We want to find, among 8 crystals of space group R3m, one with a minimum direct gap of 0.53 eV (within 0.07 eV). Each candidate is calculated in turn using PBEsol+D3(BJ) in Quantum ESPRESSO. For the structures themselves, a relaxation with PBE was done first, and these calculations start from it. The mean atomic mass is already known for every candidate, as listed below.

| candidate | mean atomic mass (u) |
|---|---|
| Al5AsP4 | 33 |
| ZnS | 49 |
| ZnCdSeS | 72 |
| GaInCdO4 | 52 |
| InGaZnO4 | 45 |
| Cd2SeS | 84 |
| MgAlInO4 | 33 |
| MgZn3O4 | 36 |

For crystals of space group R3m, earlier results show that those with a higher mean atomic mass mostly have a smaller minimum direct gap. That helps decide which candidate to try next. Starting with Al5AsP4, the calculated minimum direct gap is 2.19 eV. Too high, so the next choice is ZnCdSeS, whose mean atomic mass is higher at 72 u. The result is 0.43 eV. That falls short, so the next candidate is GaInCdO4, with a lower mean atomic mass of 52 u. Its result is 0.54 eV. This crystal matches the target within tolerance, which ends the search.